# Thickness of a film with (001) faces needed for a given band gap in AgCl (rock salt)

Target for AgCl (rock salt): band gap of 1.910 eV, tolerance 0.020 eV. The setting varied is thickness of a film with (001) faces. Calculations use r2SCAN in the unnamed plane-wave code. The grid of settings is fixed at 5.5, 11.1, 16.6 and 22.2 Å, so every run has to use one of these.

First run at 11.1 Å gives 1.675 eV. Below target. One run does not show which way to go, so 22.2 Å is tried next: 1.538 eV.

Wrong direction. Switching to 5.5 Å gives 1.924 eV. That meets the target of 1.910 eV within tolerance. Search closed after three runs.